Among 11 point defects in crystals that contain aluminium, we look for a maximum gap near the Fermi level of 2.38 eV with a tolerance of 0.07 eV. The maximum gap near the Fermi level of each candidate is calculated with PBE in VASP 6.6.1, one at a time. The following table gives the distance to the site's neighbours of the candidates, taken from earlier calculations.

```
candidate	crystal structure	defect	mean distance to neighbours (Å)
AlInS3	R32	Sn-doped, cell of 30 atoms	2.70
AlInCu2O4	R-3m	Cd-doped, cell of 32 atoms	2.24
Al7GaAs4P4	Pmm2	25% Ge	2.49
Al4As3P	P-43m	Pb-doped, cell of 32 atoms	2.77
Al2AsP	R3m	Sn-doped, +1.2% biaxial strain in the (0001) plane, cell of 28 atoms	2.62
AlGa3AsP3	Amm2	Pb-doped, cell of 32 atoms	2.70
Sc3Al2N5	R-3m	16.7% Mg	2.22
ScAlIn2O6	R3	Ga-doped, cell of 40 atoms	2.03
Al5Sb2As2P	Cm	S-doped, cell of 30 atoms	2.50
ScAlO3	R3c	Si-doped, cell of 40 atoms	1.83
AlGa5N6	R3	Ge-doped, cell of 24 atoms	1.94
```

Earlier results for point defects in crystals that contain aluminium show that those with a larger distance to the site's neighbours mostly have a smaller maximum gap near the Fermi level. This rule guides the choice of the next candidate. First, S-doped Al5Sb2As2P is calculated. The result is a maximum gap near the Fermi level of 0.78 eV. Too low. Following the rule of thumb, we pick Ga-doped ScAlIn2O6, with a smaller distance to the site's neighbours of 2.03 Å. The result is 2.39 eV. This matches the target of 2.38 eV within the tolerance, so this crystal is the one we are looking for.